## Tuning the biaxial strain in the (001) plane to reach a chosen in-plane stress in Ni2SiGe (Pmc2_1)

Which biaxial strain in the (001) plane brings the in-plane stress of Ni2SiGe (Pmc2_1) to 3.0 GPa? We accept anything within 0.6 GPa. To find out, we run WC in SIESTA 5.4.2. Nothing between the listed points is computed. The available settings are -3, -1.5, +1.5 and +3 %.

First try: +3 %. That gives 5.8 GPa. The value came out too high. What we know is that more stretching needs more tensile stress. So -1.5 % is the sensible next step. It gives -2.8 GPa. A linear estimate from the last two points puts the target near +1.5 %. We run at +1.5 %, the closest available setting. That gives 3.2 GPa. That is close enough to the target. The search took three runs.